Which of these 11 crystals that contain oxygen has a mean nearest-neighbour distance of 1.6991 Å, give or take 0.0200 Å? We go through them one by one, computing the mean nearest-neighbour distance with PBE in VASP 6.6.1. The table below gives the mean atomic mass, which we already have for each candidate.

\begin{tabular}{lrr}
\hline
candidate & structure & mean atomic mass (u) \\
\hline
SrCaScRuO6 & R3 & 36.97 \\
Na2VFeO4 & C2/m & 27.10 \\
K3AgSe2O8 & P-3m1 & 36.51 \\
La3YO6 & Cm & 60.16 \\
WMoPb4O10 & Cm & 79.29 \\
CaEuHfTiO6 & F-43m & 51.44 \\
La3AlO6 & Amm2 & 53.97 \\
ScNbSi2O8 & I-4m2 & 26.84 \\
NiCu2O4 & Imma & 35.68 \\
ZrSi3O8 & Pm & 25.29 \\
InCuO2 & R3m & 52.59 \\
\hline
\end{tabular}

We lean on earlier results for crystals that contain oxygen here, which show that those with a higher mean atomic mass mostly also have a larger mean nearest-neighbour distance. First up is La3YO6, which gives 2.3486 Å. The result is too high, so a crystal with a lower mean atomic mass comes next: ZrSi3O8, with a mean atomic mass of 25.29 u. It gives 1.6994 Å. With that result, close to 1.6991 Å, this crystal is the one the search was looking for.